Search for a given formation energy in crystals of space group Pmc2_1 that contain phosphorus

Question: which of 11 crystals of space group Pmc2_1 that contain phosphorus has a formation energy of -0.25 eV/atom, within 0.01 eV/atom? The formation energy is calculated with PBE in Quantum ESPRESSO 7.5, one candidate at a time.

Each candidate's mean atomic mass is known beforehand and listed below.

```
candidate  mean atomic mass (u)
Al2AsP                     40.0
AlGaPN                     35.4
Ga2AsP                     61.3
GaAlP2                     39.7
GaInAsP                    72.6
MnRuP2                     54.5
AuPTeI                    120.6
Ru2AsP                     77.0
Al2PN                      24.7
GaInP2                     61.6
TaNbP2                     84.0
```

Earlier results for crystals of space group Pmc2_1 that contain phosphorus show that a higher mean atomic mass mostly goes with a higher formation energy, which guides the choice.

The first candidate, GaInP2, gives -0.31 eV/atom. The result is too low. Next comes GaInAsP, whose mean atomic mass is higher (72.6 u). It gives -0.29 eV/atom. Linear estimate: a mean atomic mass of about 94.6 u. Nearest remaining candidate TaNbP2 (84.0 u), result -0.25 eV/atom. The result meets the target of -0.25 eV/atom, which ends the search with this crystal.